# Searching among crystals that contain scandium for a wanted effective hole mass

Using PBEsol in Quantum ESPRESSO, we calculate the effective hole mass of 12 crystals that contain scandium one by one until a value of 0.321 mₑ, within 0.060 mₑ, turns up.

The table below lists the minimum direct gap for each candidate, taken from earlier calculations.

<table>
<tr><th>candidate</th><th>minimum direct gap (eV)</th></tr>
<tr><td>ScTi2AgO6 (I-42m)</td><td>1.76</td></tr>
<tr><td>KScTi2O6 (Amm2)</td><td>3.01</td></tr>
<tr><td>ScAlGaN3 (I4mm)</td><td>0.74</td></tr>
<tr><td>KScTi2O6 (I-42m)</td><td>2.09</td></tr>
<tr><td>Sc2AlInN4 (P3m1)</td><td>1.72</td></tr>
<tr><td>KScTe2 (R-3m)</td><td>1.23</td></tr>
<tr><td>Na2ScH4ClO4 (P4/nmm)</td><td>4.48</td></tr>
<tr><td>ScB3N4 (P-43m)</td><td>3.50</td></tr>
<tr><td>Y2ScAlO6 (R-3)</td><td>4.42</td></tr>
<tr><td>Sc2ZrPbO6 (I-42m)</td><td>2.72</td></tr>
<tr><td>LaScAl2O6 (R32)</td><td>3.86</td></tr>
<tr><td>Sc5AlIn2N8 (P2)</td><td>1.31</td></tr>
</table>

Among crystals that contain scandium, a larger minimum direct gap has mostly gone with a larger effective hole mass in earlier results, and this guides which candidate we try.

1. Candidate one: Sc2AlInN4. Result: 0.616 mₑ.
2. The value is above the target. A smaller minimum direct gap is therefore sought, and Sc5AlIn2N8 (1.31 eV) is calculated next, giving 0.693 mₑ.
3. The result for Sc5AlIn2N8 moved away from the target, against the rule of thumb, so the minimum direct gap is not all that counts. The search goes on. Since the result is too high, the next candidate has a smaller minimum direct gap. ScAlGaN3, with 0.74 eV, gives 0.318 mₑ.

That matches the target within the tolerance. This crystal is the one we were looking for.